For YN (rock salt), the question is which biaxial strain in the (110) plane brings the in-plane stress to 5.7 GPa, within 0.6 GPa. Runs with LDA in SIESTA settle it. We are restricted to the settings -1.6, -0.8, +0.8 and +1.6 %, since these are the only ones for which calculations can be run.

At -0.8 %, the starting point, the result is -3.2 GPa. The value so far is too low. Since more stretching needs more tensile stress, the next setting lies on the side that corrects this, and it is +1.6 %. It gives 6.1 GPa. This lies within the tolerance of the target, so the search ends after two runs.